Goal: find the pressure that gives B2PN (P3m1) a volume per atom of 9.036 Å³, to within 0.040 Å³. Each run is a PBE+D3(BJ) calculation in VASP. Calculations exist for 0, 2, 4 and 6 GPa and for no other settings.

We start at 0 GPa. The result is 9.823 Å³.
The value so far is too high. Since pressure lowers the volume per atom, the next setting is 2 GPa. It gives 9.474 Å³.
From the last two runs, a straight line hits the target at roughly 4.5 GPa. At 4 GPa, the closest setting, the result is 9.240 Å³.
A straight line through the last two runs reaches the target near 5.7 GPa. The closest available setting is 6 GPa, which gives 9.049 Å³.
That is close enough to 9.036 Å³. The search stops after four runs.